The target was a volume per atom of 20.544 Å³ for Na2LiCuSe2 (P-6m2), with a tolerance of 0.020 Å³, and the setting to find was the biaxial strain in the (0001) plane. All runs used PW91 in SIESTA. Runs were possible at -1, -0.5, 0, +0.5 and +1 % and at no other settings.

The starting point was −0.5 %, and the run there gave 20.655 Å³. The result so far was too high, and stretching a crystal usually gives it more volume. That pointed to −1 % as the next setting, which gave 20.549 Å³. With that run inside the tolerance, the search was complete after two runs.